This search concerns NaLaTi2O6 (I-42m) and its in-plane stress. The target is -3.56 GPa, with a tolerance of 0.70 GPa. The setting to vary is the biaxial strain in the (001) plane, and the runs use SevenNet-0 in SevenNet. We can run calculations at the following settings only: -2.4, -1.2, +1.2 and +2.4 %.

The first setting tried is -2.4 %. The calculation gives -6.78 GPa. At this point the value is too low. The relevant fact is that more stretching needs more tensile stress. This points to +1.2 % as the next setting. The run gives 3.26 GPa. A linear estimate from the last two runs puts the target near -1.2 %. The closest setting that can be used is -1.2 %. The run there gives -3.36 GPa. This is within the tolerance of the target. The search stops here.